Using UPET 0.3.1 and PET-OMat-S, we search for the strain along [0001] under uniaxial stress at which V2AlC (P6_3/mmc) reaches a mean nearest-neighbour distance of 2.203 Å within 0.001 Å. Calculations are available only at the following settings: 0, +1, +2 and +3 %.

Starting at 0 %, the calculation yields 2.198 Å. So far the result is too low. We know that stretching a crystal usually moves its atoms apart. Following that, the next run uses +1 % and yields 2.204 Å. We have reached the target of 2.203 Å within the tolerance, so we stop.